**Selecting one of the niobium-doped crystals by its maximum gap near the Fermi level**

Which of 13 niobium-doped crystals has a maximum gap near the Fermi level of 4.385 eV, within 0.100 eV? The maximum gap near the Fermi level is calculated for one candidate at a time with r2SCAN in VASP 6.6.1.

The candidates and their distance to the site's neighbours, as found in earlier calculations, are as follows.

<table>
<tr><th>candidate</th><th>crystal structure</th><th>defect</th><th>mean distance to neighbours (Å)</th></tr>
<tr><td>Zr3TiO8</td><td>I-42m</td><td>Nb-doped, cell of 48 atoms</td><td>2.17</td></tr>
<tr><td>K2WO4</td><td>C2/m</td><td>Nb-doped, cell of 28 atoms</td><td>1.86</td></tr>
<tr><td>Hf2SiGeO8</td><td>I-4</td><td>Nb-doped, cell of 24 atoms</td><td>2.17</td></tr>
<tr><td>HfSiC2</td><td>R3m</td><td>Nb-doped, +2.25% biaxial strain in the (0001) plane, cell of 28 atoms</td><td>2.07</td></tr>
<tr><td>ZrHfTi2O8</td><td>P2</td><td>Nb-doped, cell of 24 atoms</td><td>1.98</td></tr>
<tr><td>ZrGe3O8</td><td>Immm</td><td>Nb-doped, cell of 24 atoms</td><td>2.03</td></tr>
<tr><td>Na2WO4</td><td>spinel</td><td>Nb-doped, cell of 28 atoms</td><td>1.86</td></tr>
<tr><td>ZrHfGe2O8</td><td>P422</td><td>Nb-doped, cell of 48 atoms</td><td>2.18</td></tr>
<tr><td>YVO4</td><td>I4_1/amd</td><td>Nb-doped, cell of 36 atoms</td><td>1.83</td></tr>
<tr><td>ZrHf3O8</td><td>Amm2</td><td>Nb-doped, cell of 24 atoms</td><td>2.01</td></tr>
<tr><td>Na2MoO4</td><td>spinel</td><td>Nb-doped, cell of 28 atoms</td><td>1.86</td></tr>
<tr><td>ZrHf2SnO8</td><td>Pmmm</td><td>Nb-doped, cell of 24 atoms</td><td>2.07</td></tr>
<tr><td>TiSiO4</td><td>F-43m</td><td>Nb-doped, cell of 24 atoms</td><td>1.88</td></tr>
</table>

Among niobium-doped crystals, a larger distance to the site's neighbours has mostly gone with a smaller maximum gap near the Fermi level in earlier results, and the search uses this as a guide.

1. First, Nb-doped ZrHf2SnO8 is calculated. Its maximum gap near the Fermi level is 2.595 eV.
2. Since the value is too low, the search turns to a smaller distance to the site's neighbours, choosing Nb-doped Na2WO4 (1.86 Å). It gives 5.149 eV.
3. A straight line through the last two results puts the target at a distance to the site's neighbours of about 1.92 Å. Among the crystals left, Nb-doped TiSiO4 comes nearest, at 1.88 Å, and gives 4.329 eV.

That matches the target of 4.385 eV, and the search stops with this crystal.